## Screening copper-doped crystals for a given maximum gap near the Fermi level

Which of 10 copper-doped crystals has a maximum gap near the Fermi level of 1.57 eV, within 0.04 eV? We answer this by calculating the maximum gap near the Fermi level of one candidate after another with PBEsol in the unnamed plane-wave code.

Earlier calculations give the distance to the site's neighbours for every candidate, as listed in the following table.

\begin{tabular}{lrrr}
\hline
candidate & crystal structure & defect & mean distance to neighbours (Å) \\
\hline
AlAgO2 & P6\_3/mmc & Cu-doped, cell of 32 atoms & 1.9365 \\
SiC & P3m1 & Cu-doped, cell of 70 atoms & 1.9926 \\
TiZnO3 & R3c & Cu-doped, cell of 40 atoms & 2.0881 \\
MgCdSiSnO6 & R3 & Cu-doped, cell of 40 atoms & 2.1607 \\
BeCd3Se2S2 & Cmm2 & Cu-doped, cell of 32 atoms & 2.3331 \\
MgCd5Te6 & P3m1 & Cu-doped, cell of 36 atoms & 2.5677 \\
GaAs & wurtzite & Cu-doped, cell of 36 atoms & 2.3449 \\
MgMoO4 & C2/m & Cu-doped, cell of 24 atoms & 2.0786 \\
MgGeAs2 & I-42d & Cu-doped, cell of 40 atoms & 2.3330 \\
Zn2CdTe3 & P6\_3mc & Cu-doped, cell of 36 atoms & 2.5674 \\
\hline
\end{tabular}

Earlier results for copper-doped crystals link a larger distance to the site's neighbours to a smaller maximum gap near the Fermi level in most cases, and the candidates are chosen accordingly. The calculation begins with Cu-doped MgCdSiSnO6 and yields 1.39 eV. Since the result falls short of the target, the next candidate has a smaller distance to the site's neighbours. This is Cu-doped TiZnO3 (2.0881 Å), which gives 1.56 eV. This matches the target of 1.57 eV, so the search ends with this crystal.